**Screening films that contain nitrogen by ionisation energy**

Which of 14 films that contain nitrogen has an ionisation energy of 3.22 eV, to within 0.08 eV? The ionisation energy is calculated for one candidate at a time, with r2SCAN in the unnamed code. Earlier calculations give the band gap of each candidate, as listed in the table below.

| candidate | crystal structure | film | band gap (eV) |
|---|---|---|---|
| YAlInN3(11-20) | P3m1 | 8.1 Å | 1.23 |
| AlN(110) | zinc blende | 6.2 Å | 3.01 |
| YSc2N3(110) | I4/mmm | 6.9 Å | 0.53 |
| Y2Sc3AlN6(010) | C2/m | 9.7 Å | 1.06 |
| Sc3GaN4(100) | I4/mmm | 6.7 Å | 1.39 |
| ScGaN2(10-10) | R-3m | 5.4 Å | 1.19 |
| MgZn2N2(11-20) | P-3m1 | 9.9 Å | 0.75 |
| MgGeN2(11-20) | P3m1 | 12.8 Å | 1.06 |
| Lu2Si3N4O3(100) | P-42_1m | 3.8 Å | 2.95 |
| NaLi2Sc3N3Cl3(010) | Cm | 10.0 Å | 2.80 |
| Y2ScGaN4(11-20) | R3m | 6.6 Å | 1.58 |
| Sc3Al2N5(100) | C2/m | 13.9 Å | 1.33 |
| GaAlN2(110) | – | 8 Å, Al at the surface | 1.46 |
| YAl6In2N9(11-20) | – | 10 Å, Y at the surface | 1.87 |

Earlier results for films that contain nitrogen show that those with a larger band gap mostly have a higher ionisation energy, and we use this to guide the choice.

For GaAlN2(110), the first candidate, the calculated ionisation energy is 4.44 eV. The result is above the target, so we move to a crystal with a smaller band gap. We choose YSc2N3(110) (0.53 eV), which gives 3.27 eV. As this falls within the tolerance, the search ends with this crystal, after two runs in total.